For Al4Ni5Cu3 (P3m1), the aim is to find the pressure at which the mean nearest-neighbour distance comes to 2.376 Å within 0.004 Å. Calculations with MACE-MPA-0, carried out in MACE, settle the matter. Only the settings 0, 5, 10, 15 and 20 GPa are open to calculation, which means that the value in question has to be located within this fixed set.

Starting at 0 GPa, one obtains 2.455 Å. It is known that pressure usually brings the atoms closer together. With the current value too high, this fixes the side on which the search must continue, and the run with 5 GPa returned 2.433 Å. Taking the last two results as lying on a straight line gives an estimate of about 18.0 GPa for the target. The closest setting available is 20 GPa, where the calculation gives 2.379 Å. This meets the target 2.376 Å within the tolerance, which concludes the search after three runs.

The table below summarises the full sequence of runs just described, from the first to the last.

| pressure (GPa) | mean nearest-neighbour distance (Å) |
|---|---|
| 0 | 2.455 |
| 5 | 2.433 |
| 20 | 2.379 |